### Determination of the strain along [0001] under uniaxial stress at which Ga3InO6 (R3) attains a specified density

The strain along [0001] under uniaxial stress at which the density of Ga3InO6 (R3) reaches 6.43 g/cm³, within 0.01 g/cm³, is sought. It is determined by calculations with PBE+D3(BJ) in SIESTA. Only the settings -1.2, 0, +1.2 and +2.4 % can be used for runs.

The initial run is carried out at 0 % and gives 6.47 g/cm³.

Because stretching a crystal usually lowers its density, a value that is too high indicates on which side the search should continue. Accordingly, +2.4 % is tried next, and 6.39 g/cm³ is obtained.

A straight line through the last two runs reaches the target at about +1.2 %. The nearest available setting, +1.2 %, gives 6.43 g/cm³.

The target of 6.43 g/cm³ is thus reached within the tolerance, and the search ends here.